The question here is which of 16 crystals that contain lutetium has a bulk modulus of 165.79 GPa, within 5.00 GPa. The bulk modulus is calculated with PBE in CP2K, one candidate at a time. The volume per atom of each candidate is known from earlier calculations and is listed below.

| candidate | volume per atom (Å³) |
|---|---|
| KLuS2 (R-3m) | 25.07 |
| Lu2Zr2O7 (Fd-3m) | 13.03 |
| LuYCu2 (Heusler) | 20.45 |
| LuPtBi (half-Heusler) | 25.08 |
| LuScF6 (P2/m) | 13.41 |
| LuS (rock salt) | 19.43 |
| LuGa3 (Cu3Au type) | 18.82 |
| LuCo2SiGe (I4mm) | 14.78 |
| Lu2InSbO6 (R3) | 14.34 |
| LuB6 (Pm-3m) | 9.69 |
| LuNiP (half-Heusler) | 16.88 |
| KLuF4 (R-3m) | 16.13 |
| LuAl2 (cubic Laves) | 19.29 |
| LuH2 (fluorite) | 10.50 |
| Lu2Hf2O7 (Fd-3m) | 12.75 |
| LuGaIn2O6 (P-6m2) | 13.38 |

We rely on a trend seen in earlier results for crystals that contain lutetium. Those with a larger volume per atom mostly have a lower bulk modulus. We start with LuS. Its bulk modulus is 106.36 GPa. Too low. Moving to a smaller volume per atom, the search takes Lu2Hf2O7, at 12.75 Å³, which returns 175.91 GPa. A straight line through the two latest results meets the target at a volume per atom of about 13.72 Å³, so the next candidate is LuScF6, at 13.41 Å³. It yields 92.42 GPa. Since the value falls short of the target, Lu2Zr2O7 was taken next because of its smaller volume per atom of 13.03 Å³. The result is 167.44 GPa. That matches the target of 165.79 GPa, so this crystal is the one sought.